Which thickness of a film with (10-10) faces brings the surface energy of Ca2PbF6 (P-3m1) to 0.566 J/m², within 0.002 J/m², was established by successive SevenNet-0 calculations with SevenNet. Only the settings 3.5, 7, 10.4 and 13.9 Å can be examined, as the runs are restricted to these values.

The first calculation, at 3.5 Å, gives 0.421 J/m². With the first run placed at one end of the range of settings and its result too low, the remaining candidates all lay on one side, and the following run, at 10.4 Å, gave 0.567 J/m². This is close enough to the target of 0.566 J/m², and the search ended after two runs.